Selecting from crystals that contain magnesium by effective electron mass

Which of 13 crystals that contain magnesium has an effective electron mass of 5.36 mₑ, within 0.01 mₑ? The effective electron mass is calculated with rSCAN in VASP 6.6.1, one candidate at a time. All crystal structures had been relaxed with PBE before these calculations.

Earlier calculations give the band gap of each candidate:

| candidate | structure | band gap (eV) |
|---|---|---|
| NaMgVO4 | Cmcm | 3.81 |
| Mg2ZrTiO6 | Amm2 | 3.52 |
| Mg2In2CdSiO8 | Cm | 1.84 |
| MgIn2Cd2SiO8 | Cm | 1.50 |
| MgAl4CdO8 | F-43m | 4.10 |
| Mg2ZrTiO6 | P4/mmm | 1.70 |
| Mg2Zn3CdO6 | P3m1 | 1.72 |
| MgGa4CdO8 | F-43m | 2.68 |
| Mg3ZnO4 | Imm2 | 2.97 |
| Mg2GeSnO6 | R3 | 3.57 |
| MgCdSeS | P3m1 | 1.75 |
| MgPbSeS | R3m | 1.13 |
| MgIn4CdO8 | F-43m | 1.83 |

Guiding the choice is a trend from earlier results for crystals that contain magnesium: those with a larger band gap mostly have a larger effective electron mass.

A first calculation, for Mg2Zn3CdO6, returns 0.26 mₑ.

With the value too low, NaMgVO4 is tried next for its larger band gap of 3.81 eV. Result: 5.36 mₑ.

The search ends here, after two runs: this crystal meets the target, 5.36 mₑ.